We look for the shear strain between [11-20] and [1-100] that brings the band gap of Li8SiO6 (P6_3cm) to 4.510 eV, allowing a deviation of 0.004 eV. The runs are WC calculations carried out in SIESTA. All structures had been relaxed with PBEsol before the properties were calculated with a different method. Here the available settings are 0, +1.5, +3 and +4.5 %, and results exist for no others.

The first run, at 0 %, gives 4.588 eV.

We started at one end of the available settings, and the value there is too high. Only the settings on the opposite side can help, so the next run uses +3 % and yields 4.538 eV.

Drawing a straight line through the last two results, we expect the target near +4.7 %. We therefore run at +4.5 %, the closest available setting, and obtain 4.508 eV.

This is within the tolerance, so the search ends here after three runs.